Finding a target estimated Vickers hardness among crystals that contain silicon

Using SevenNet-l3i5 in SevenNet, I calculate the estimated Vickers hardness of 8 crystals that contain silicon one by one until one comes to 4.5 GPa, within 0.3 GPa. From earlier calculations I already know the bulk modulus of every candidate:

| candidate | structure | bulk modulus (GPa) |
|---|---|---|
| Si2Ge3SnN8 | Pm | 140.15 |
| Si2Ge3Sn | Pmn2_1 | 65.74 |
| Si6SnC | P-42m | 91.87 |
| Si3Ge3N8 | C2 | 211.26 |
| Si5GeSn2 | Pm | 70.51 |
| Si2GeSn5 | Cm | 48.36 |
| Si3Ge11Sn2 | Pm | 57.93 |
| Si3Ge3Sn2 | P3m1 | 58.11 |

To pick candidates, I rely on what earlier results show for crystals that contain silicon: those with a higher bulk modulus mostly have a higher estimated Vickers hardness.

I start with Si3Ge11Sn2. The calculation gives 4.0 GPa. This is too low, so I take a crystal with a higher bulk modulus next: Si2Ge3Sn, whose bulk modulus is 65.74 GPa. It gives 4.4 GPa. This is the crystal I was after, which ends the search.